At what pressure does the lattice parameter a of AlCuTe2 (P3m1) come to 4.14 Å, within 0.01 Å? To answer this, we carried out MACE-MPA-0 calculations with MACE 0.3.16. The setting can take only the values 0, 2, 4 and 6 GPa, and no other values were available for the calculations.

The search begins at 2 GPa, with a result of 4.23 Å. Our value is too high. We know that pressure usually shortens the lattice parameters, so the next setting to try is 4 GPa, and it yields 4.18 Å. Fitting a straight line to the last two points gives an estimate of about 5.6 GPa. The next run is at the nearest available setting, 6 GPa, and gives 4.14 Å. This value is close enough to the target of 4.14 Å, and no further runs are needed.